# Picking, from crystals of the CsCl type that contain germanium, a crystal with a chosen volume per atom

We are given 10 crystals of the CsCl type that contain germanium and need one with a volume per atom of 25.50 Å³, to within 0.50 Å³. Candidates are calculated one by one using PBE in the unnamed plane-wave code.

The mean atomic mass of each candidate is already known and listed below.

```
candidate	mean atomic mass (u)
CuGe	68.09
WGe	128.24
PtGe	133.86
GeSn	95.67
SiGe	50.36
GeN	43.32
TlGe	138.50
FeGe	64.24
NiGe	65.66
GaGe	71.18
```

To guide the choice, we use a trend from earlier results for crystals of the CsCl type that contain germanium: those with a higher mean atomic mass mostly have a larger volume per atom.

1. To start, we take SiGe, which gives 17.08 Å³.
2. Too low, then. Next is PtGe, whose mean atomic mass of 133.86 u is higher, and it yields 16.24 Å³.
3. Contrary to expectation, PtGe takes us further from the target, a sign that mean atomic mass is not all that counts. We continue searching. To bring the value up, the next candidate has a higher mean atomic mass: TlGe (138.50 u). It returns 25.21 Å³.

This is the crystal we were looking for, so the search ends.